### Selection from crystals of space group P-3m1 that contain oxygen by maximum zone-centre phonon frequency without LO shift

For 10 crystals of space group P-3m1 that contain oxygen, the aim was to find one with a maximum zone-centre phonon frequency without LO shift of 603 cm⁻¹, within 7 cm⁻¹. The maximum zone-centre phonon frequency without LO shift was obtained one candidate at a time, with PBE in Quantum ESPRESSO. From earlier calculations, the following values of mean nearest-neighbour distance are available for the candidates:

```
candidate  mean nearest-neighbour distance (Å)
CsCu3O2                                 2.1252
Mg2ZnO3                                 2.1279
CsAu3O2                                 2.3581
AlGaCu2O4                               1.8997
CsAg3O2                                 2.3560
La2SO2                                  2.5522
Y2O3                                    2.2806
AlGaIn2O4                               2.0614
Y2SeO2                                  2.4256
NaAu3O2                                 2.3132
```

Among crystals of space group P-3m1 that contain oxygen, earlier results indicate that the maximum zone-centre phonon frequency without LO shift is mostly lower where the mean nearest-neighbour distance is larger. This served as a guide in the search. A value of 485 cm⁻¹ was obtained for Y2O3, the first candidate. Too low a result was obtained, and the next candidate, AlGaIn2O4, was picked for its smaller mean nearest-neighbour distance of 2.0614 Å. Its result is 626 cm⁻¹. A linear estimate from the last two results places the target at a mean nearest-neighbour distance of about 2.0972 Å. The nearest remaining candidate is CsCu3O2, at 2.1252 Å, which gave 598 cm⁻¹. This crystal is therefore the one that was looked for, and the search was ended there.